Calculations with r2SCAN in the unnamed plane-wave code determine the substitution energy of 11 point defects in crystals that contain copper, one at a time, until one comes to −0.40 eV, within 0.08 eV. Earlier calculations give the change in volume per atom for every candidate, as listed below.

```
candidate   crystal structure                      defect  change in volume (%)
Cu3AsSe4                I-42m  Sb-doped, cell of 32 atoms                 1.158
CuAsS                    Pnma  Cl-doped, cell of 24 atoms                 1.798
AlCu                     C2/m  Ni-doped, cell of 30 atoms                −0.545
Cu3AsS4                Pmn2_1   I-doped, cell of 32 atoms                 3.684
Cu3Pd              Cu3Au type  Ag-doped, cell of 32 atoms                 0.476
CuAu                   P4/mmm  Pt-doped, cell of 32 atoms                −0.469
CuInS2                  P-4m2  Cd-doped, cell of 32 atoms                −0.033
InCuSe2                 P-4m2  Sn-doped, cell of 32 atoms                 0.930
Ni4CuAuSn2               R-3m  Cd-doped, cell of 32 atoms                −0.150
Al5FeCu4               P4/mmm  Ru-doped, cell of 40 atoms                 0.916
CuIrGeS4                 Imma  Si-doped, cell of 28 atoms                −1.125
```

Earlier data on point defects in crystals that contain copper show that the substitution energy is mostly higher where the change in volume per atom is larger. This holds for point defects in crystals that contain copper and directs the search. The first candidate is Si-doped CuIrGeS4, with a substitution energy of −0.86 eV. The target lies above this value, so Ni-doped AlCu, at a larger change in volume per atom of −0.545 %, is calculated next: −0.87 eV. The result for Ni-doped AlCu moved away from the target, against the rule of thumb. So the change in volume per atom is not all that counts, and the search goes on. Since the value is below the target, Ag-doped Cu3Pd is chosen for its larger change in volume per atom of 0.476 %. Its result is 0.65 eV. Linear estimation places the target at a change in volume per atom near −0.229 %. Among the candidates left, Cd-doped Ni4CuAuSn2 lies nearest, at −0.150 %, and its result is 0.54 eV. With the value too high, the next candidate is Pt-doped CuAu, with a smaller change in volume per atom (−0.469 %). It yields −0.35 eV. This is the crystal sought. The search took five runs.